The aim is to establish the strain along [010] under uniaxial stress for which the volume per atom of Nb2C (Pnma) lies within 0.01 Å³ of 13.76 Å³. To this end, runs at several settings were made with vdW-DF-cx in SIESTA. The available settings are restricted to -1.6, -0.8, 0, +0.8 and +1.6 %, and no intermediate values can be computed.

At +0.8 %, the starting point, the result is 13.92 Å³.

The next run uses -0.8 % and gives 13.81 Å³. This setting was chosen because the value so far was too high, and stretching a crystal usually gives it more volume.

A straight line through the last two runs reaches the target at about -1.53 %. The nearest available setting is -1.6 %, which gives 13.75 Å³.

This result agrees with the target of 13.76 Å³ within the tolerance, and the search ends after three runs.